This search looks for the biaxial strain in the (001) plane that brings the minimum direct gap of GeTe (Pnma) to 0.560 eV, to within 0.010 eV, using LDA in GPAW. The structures themselves were not optimized in this step but had already been relaxed with r2SCAN+rVV10. Because runs can only be performed at -1, 0, +1 and +2 %, the question comes down to choosing among these settings.

To begin with, a run at 0 % gives 0.479 eV. Too low, then. With just one result there is no telling which way to turn, so the search tries −1 % next and obtains 0.329 eV. A linear estimate from the last two runs points to roughly +0.5 %, so the next run uses the nearest available setting, +1 %, and yields 0.566 eV. The run at +1 % gives 0.566 eV, close enough to 0.560 eV. The search is complete.